Choosing from crystals of space group P6_3/mmc on the basis of volume per atom

The 11 crystals of space group P6_3/mmc considered here are calculated one at a time with PBE in VASP, until one gives a volume per atom of 12.0 Å³ within 0.9 Å³.

The known mean atomic masses of the candidates are as follows.

```
candidate  mean atomic mass (u)
AlO                          21
BiTe3                       148
Si2C                         23
Ca3Ni                        45
NdHf                        161
Ti2Cl                        44
Sn2F                         85
SnAsTe3                     115
ZnC3                         25
HfAl2N3                      46
AgPdCl3                      64
```

For crystals of space group P6_3/mmc, earlier calculations indicate that the volume per atom is mostly larger where the mean atomic mass is higher. The selection of candidates follows this trend.

The first calculation, for Sn2F, yields 21.8 Å³.

The result exceeds the target. The next candidate is therefore Ti2Cl, whose mean atomic mass is lower at 44 u, and it yields 16.7 Å³.

The value lies above the target, so AlO, whose mean atomic mass of 21 u is lower, is calculated next, giving 10.6 Å³.

From the last two results, a linear estimate suggests a mean atomic mass of about 26 u. The remaining candidate nearest to this is ZnC3 (25 u), giving 12.3 Å³.

This crystal meets the target within the tolerance and is the one sought, found after four runs.